Calculations with PBEsol in Quantum ESPRESSO 7.5 are used to find the pressure at which Rh (fcc) has a lattice parameter a of 3.7579 Å. A deviation of up to 0.0020 Å is accepted. A run can be set up at 0, 3, 6 and 9 GPa, but not at any other setting.

Starting at 0 GPa, the calculation gives 3.7834 Å. So far the result is too high. It is known that pressure usually shortens the lattice parameters. This points to 6 GPa as the next setting, which gives 3.7592 Å. That lies within the tolerance around the target of 3.7579 Å. The search stops here.